### Electron affinity of MgO (P6_3/mmc) as a function of thickness of a film with (11-20) faces

The task is to find the thickness of a film with (11-20) faces at which the electron affinity of MgO (P6_3/mmc) reaches 2.256 eV, within 0.010 eV. PBE calculations in GPAW provide the answer. We can run calculations only at 3.5, 5.3, 7 and 8.8 Å.

Starting at 5.3 Å, the result is 2.360 eV. That is too high, and one run does not show which way to go, so the second run uses 8.8 Å. It gives 2.257 eV. The target is met at 8.8 Å, where the value is 2.257 eV. The search uses two runs.